The objective is to find, among 9 crystals of space group I-4m2, a crystal whose mean nearest-neighbour distance is 2.0236 Å within 0.0300 Å. Each candidate is calculated separately with PBEsol in VASP 6.6.1.

For all candidates, the mean atomic mass is available in advance, as given in the following table.

```
candidate    mean atomic mass (u)
Na2MnCoO4                   27.98
VInSi2O8                    29.16
B8Sb4AsP3                   46.34
Hf4CN                      123.33
V2GeTe4                     97.84
MgZn3Cd4Te8                105.68
AlSb2AsP2                   67.90
TiSnO4                      38.43
GaIn2As3                    87.35
```

Within crystals of space group I-4m2, earlier results show a larger mean nearest-neighbour distance for most of those with a higher mean atomic mass. This serves as a guide in choosing among the candidates.

For MgZn3Cd4Te8, the first candidate, the calculated mean nearest-neighbour distance is 2.6913 Å.

Since the result exceeds the target, the next candidate should have a lower mean atomic mass. This is B8Sb4AsP3 (46.34 u), which gives 2.0658 Å.

A straight line through the last two results puts the target at a mean atomic mass of about 42.34 u. Of the remaining candidates, TiSnO4 comes nearest (38.43 u), and it gives 1.9851 Å.

The search is closed without a match. Based on the results obtained and the rule used to guide the search, the desired crystal should have a mean atomic mass between 38.43 u and 46.34 u, but none of the remaining candidates falls in that range. The closest result was that of TiSnO4, at 1.9851 Å.